Which of the crystals that contain germanium meets a minimum direct gap target

One candidate at a time, the minimum direct gap is calculated with RPBE in PySCF until one of 9 crystals that contain germanium gives 0.551 eV within 0.100 eV. Structures: relaxed with PBEsol before these calculations. Candidates with their known mean atomic mass:

| candidate | structure | mean atomic mass (u) |
|---|---|---|
| TiGeO3 | cubic perovskite | 34 |
| Si5Ge3 | Pmm2 | 45 |
| GeS | R3m | 52 |
| SiGe5N8 | Pm | 36 |
| ZrTiGe2O6 | P4mm | 38 |
| GeO2 | P6_322 | 35 |
| SiGe | Pmma | 50 |
| Si3Ge5 | Pm | 56 |
| SiGe5 | P3m1 | 65 |

Among crystals that contain germanium, those with a higher mean atomic mass have mostly had a smaller minimum direct gap in earlier results. The choice follows this trend.

Run 1: SiGe5. Result 0.321 eV. A lower mean atomic mass should raise the result. Candidate Si3Ge5 (56 u) gives 0.310 eV. Si3Ge5 does not follow the rule of thumb: its result is further from the target. Other factors besides the mean atomic mass play a part. Being below the target, this result points to a crystal with a lower mean atomic mass. GeS, whose mean atomic mass is 52 u, gives 0.322 eV. Since the value is below the target, SiGe follows, with its lower mean atomic mass of 50 u. It gives 0.601 eV. That matches the target within tolerance. The search ends with this crystal.